Calculations with PET-OMat-S in UPET were used to find which of 11 crystals that contain tin has a maximum zone-centre phonon frequency without LO shift of 467.10 cm⁻¹, within 20.00 cm⁻¹. We calculated one candidate at a time.

The table below lists the mean nearest-neighbour distance of each candidate, taken from earlier calculations.

| candidate | structure | mean nearest-neighbour distance (Å) |
|---|---|---|
| KSnH3 | cubic perovskite | 2.37 |
| HfNi4Sn | F-43m | 2.58 |
| CdSnTeS | P4/mmm | 2.89 |
| LiMnSnO4 | Pmc2_1 | 1.97 |
| Sn5C3 | P-43m | 2.35 |
| SrAlSn | P-6m2 | 2.96 |
| Mn3Ir3Sn2 | P4mm | 2.68 |
| Ag2PdSn | P3m1 | 2.80 |
| AgSn2Bi2Sb | P-6m2 | 3.12 |
| TiSiSnC | P3m1 | 2.11 |
| Ni3RuSn4 | R3 | 2.66 |

Among crystals that contain tin, a larger mean nearest-neighbour distance mostly goes with a lower maximum zone-centre phonon frequency without LO shift, according to earlier results. We use this to guide the search.

The first calculation, for SrAlSn, gave 323.34 cm⁻¹. With the result below the target, we turned to Mn3Ir3Sn2, whose mean nearest-neighbour distance of 2.68 Å is smaller. It yielded 234.25 cm⁻¹. Contrary to the rule of thumb, Mn3Ir3Sn2 moved the result away from the target. Factors other than the mean nearest-neighbour distance must also play a part. Since the value was below the target, we chose a crystal with a smaller mean nearest-neighbour distance. The choice was Sn5C3, at 2.35 Å, which gave 458.82 cm⁻¹. It is therefore the crystal that was looked for. The search required three runs.